The target here is a volume per atom of 25.415 Å³ for Sn2SeS3 (C2), accepted within 0.200 Å³. Runs at different values of the share of Sn replaced by Ge are calculated with PBEsol in VASP until one meets it. The set of settings for which runs can be carried out is fixed to 0, 25, 50, 75 and 100 %.

At 25 %, the first calculation gives 27.434 Å³. The value is too high. Since one run alone does not tell which direction lowers it, a second run follows at 0 %, giving 28.300 Å³.

From the last two runs, a linear estimate puts the target at about 83 %. The run is made at 75 %, the nearest available setting, and gives 25.374 Å³. That is close enough to the target of 25.415 Å³, and the search stops after three runs.